We search 10 crystals that contain nitrogen for a transverse speed of sound of 1.00 km/s, allowing 0.10 km/s. The transverse speed of sound of each candidate is computed separately with MACE-MPA-0 in MACE 0.3.16.

Known values of the volume per atom, from earlier calculations, are as follows:

```
candidate  structure  volume per atom (Å³)
Ti2NbN3         Cmcm                  10.0
ZrHfWN3         P3m1                  11.5
YGa5N6            Cm                  12.6
Si3Pb3N8         P-6                  14.4
TaNb4N5       I4/mmm                  11.1
MnSnN2          C2/m                  12.0
HfRuN           P3m1                  13.3
NiSiN2          P3m1                  10.0
EuSnN2          P3m1                  17.9
Al2B2PN3          Pm                  10.0
```

For crystals that contain nitrogen, earlier results link a larger volume per atom to a lower transverse speed of sound in most cases. Candidates are picked with this in mind. First, TaNb4N5: the result is 2.91 km/s. Since the value is above the target, we turn to HfRuN, with a larger volume per atom of 13.3 Å³. It returns 1.97 km/s. The result exceeds the target. We move to a larger volume per atom and take Si3Pb3N8 (14.4 Å³), which yields 2.25 km/s. Si3Pb3N8 did not follow the expected trend: its result lies further from the target. Other factors besides the volume per atom matter, and the search continues. Since the value is above the target, we turn to EuSnN2, with a larger volume per atom of 17.9 Å³. It returns 0.97 km/s. This crystal falls within the tolerance and is therefore the match. The search took four runs.